## Adjusting the share of Ir replaced by Ni to reach a set volume per atom in Ir (fcc)

The share of Ir replaced by Ni at which the volume per atom of Ir (fcc) attains 10.986 Å³, within 0.200 Å³, was located by means of PBE calculations in VASP. Runs are available at 0, 25, 50, 75 and 100 % and at no other settings.

An initial calculation at 25 % returned 13.816 Å³. The value is too high, and one point alone does not indicate the direction of the trend. A second run at 75 % gave 11.810 Å³. The last two results, joined by a straight line, point to about 96 %. A calculation at the nearest available setting, 100 %, gave 10.875 Å³. The result is within the tolerance, and no further runs were needed. In total the search took three runs.